**Dependence of the mean nearest-neighbour distance of Sc3CoB2C2 (Imm2) on biaxial strain in the (010) plane**

At which biaxial strain in the (010) plane does the mean nearest-neighbour distance of Sc3CoB2C2 (Imm2) reach 1.9246 Å, within 0.0006 Å? PET-OMat-S calculations in UPET 0.3.1 are used to find out. Runs are available only at -1, -0.5, 0, +0.5 and +1 %.

The first run, at -1 %, gives 1.9131 Å. The last result is too low. Given that stretching a crystal usually moves its atoms apart, the search continues with -0.5 %. The result there is 1.9162 Å.

The last two results, joined by a straight line, point to about +0.85 %. We run the nearest available setting, +1 %, and obtain 1.9248 Å. This is within the tolerance, and the search ends.